MACE-MPA-0 calculations in MACE, one candidate at a time, seek an elastic constant C11 of 331 GPa (within 8 GPa) among 11 crystals that contain aluminium.

For each candidate, the formation energy from earlier calculations is as follows.

```
candidate   structure  formation energy (eV/atom)
AlGaIn2Se6      P-6m2                       -0.49
ScAl3Cu2O8       R-3m                       -2.46
Y3AlN4           R-3m                       -1.47
LaLuScAlO6         R3                       -3.44
AlInO3            R-3                       -2.39
Al2Pd           P-62m                       -0.62
Mn2AlGaSn2       P4mm                       -0.08
Hf3V2Al3     P6_3/mcm                       -0.28
Li4AlAgPt2       R-3m                       -0.46
YSc2AlN4       P4/mmm                       -1.55
Al7Ni3WMo        P312                       -0.21
```

For crystals that contain aluminium, earlier results link a higher formation energy mostly to a lower elastic constant C11. The search uses this to choose candidates.

1. The search starts with Y3AlN4, whose elastic constant C11 comes out as 299 GPa.
2. Too low. Next is YSc2AlN4, whose formation energy is lower at -1.55 eV/atom, giving 333 GPa.

The value falls inside the tolerance, so the search stops with this crystal.